The target is a volume per atom of 6.66 Å³, with a tolerance of 0.40 Å³. There are 12 crystals of three elements to choose from. Each volume per atom comes from an LDA calculation in GPAW 26.7.0.

Each candidate has a known mean atomic mass. These values are listed here.

```
candidate,structure,mean atomic mass (u)
BaSnS2,P2_1/c,80
ScGaN2,P-4m2,36
Mg2FeH6,Fm-3m,12
GeSeS,P3m1,61
Be2Ge2Pb,P4/nmm,74
Pt3PbS4,Pmmm,115
NbSnS4,P-6m2,57
Sc3RhRu2,P-3m1,73
Al3Ni2Ag,P4/mmm,51
SrCd2Ge2,I4/mmm,92
TaNbCo6,Fm-3m,78
TiTaAl4,Amm2,56
```

For crystals of three elements, earlier data link mean atomic mass and volume per atom. A higher mean atomic mass mostly comes with a larger volume per atom. The search follows this link. Candidate one is TiTaAl4. Its calculated volume per atom is 15.28 Å³. The value exceeds the target. The search moves to a lower mean atomic mass. Mg2FeH6 has 12 u and gives 6.85 Å³. This crystal meets the target. No further candidates were checked.